Among 9 films with (11-20) faces, we seek one with an ionisation energy of 4.96 eV ± 0.10 eV, computing candidates in turn with TPSS using VASP. Geometries come from an earlier relaxation with PBEsol. Earlier calculations give the band gap of each candidate:

| candidate | crystal structure | film | band gap (eV) |
|---|---|---|---|
| AlGaIn3As5(11-20) | R3m | 6.3 Å | 0.41 |
| Cd3TeSe2(11-20) | P3m1 | 8.8 Å | 1.53 |
| InGaZnO4(11-20) | R3m | 6.6 Å | 1.77 |
| KNaPtC2(11-20) | – | 10 Å, Na at the surface | 0.31 |
| AlGaO3(11-20) | R3m | 7.7 Å | 2.33 |
| SrMg2Bi2(11-20) | P-3m1 | 9.6 Å | 0.86 |
| Al2Ga4SbAsP4(11-20) | – | 8 Å, As at the surface | 1.03 |
| BN(11-20) | wurtzite | 12.7 Å | 4.16 |
| MgCd2S3(11-20) | P3m1 | 8.2 Å | 2.37 |

Earlier results for films with (11-20) faces show that a larger band gap mostly goes with a higher ionisation energy, which guides the choice.

The first candidate, InGaZnO4(11-20), gives 6.31 eV. The result exceeds the target. Next is AlGaIn3As5(11-20), with a smaller band gap of 0.41 eV, which yields 5.02 eV. This is the crystal sought, found after two runs.